Exercise: which of 8 crystals that contain magnesium has a Young's modulus of 139.00 GPa, within 4.00 GPa? The Young's modulus is calculated one candidate at a time with SevenNet-0+D3(BJ) in SevenNet. The table lists the mean nearest-neighbour distance of every candidate, taken from earlier calculations.

| candidate | mean nearest-neighbour distance (Å) |
|---|---|
| CaMgCd2Cl8 (P2_1/m) | 2.610 |
| MgCdGe2As4 (I-4) | 2.492 |
| MgZr2O5 (Cmcm) | 2.042 |
| CaMgCd2Cl8 (P2/m) | 2.610 |
| MgNb2O6 (P2_12_12) | 1.938 |
| Mg5SeS4 (Imm2) | 2.447 |
| MgMnS2 (P-4m2) | 2.401 |
| MgZnF4 (P-42_1m) | 2.008 |

The choice is guided by a trend seen in earlier results for crystals that contain magnesium: a larger mean nearest-neighbour distance mostly comes with a lower Young's modulus.

The first run concerns CaMgCd2Cl8 (P2_1/m) and gives 26.27 GPa.

The result is below target, so a smaller mean nearest-neighbour distance is called for. MgZnF4 has 2.008 Å and comes out at 105.71 GPa.

This is too low, so a crystal with a smaller mean nearest-neighbour distance is tried next: MgNb2O6, whose mean nearest-neighbour distance is 1.938 Å. It gives 138.76 GPa.

The condition is satisfied, and the search is complete after three runs.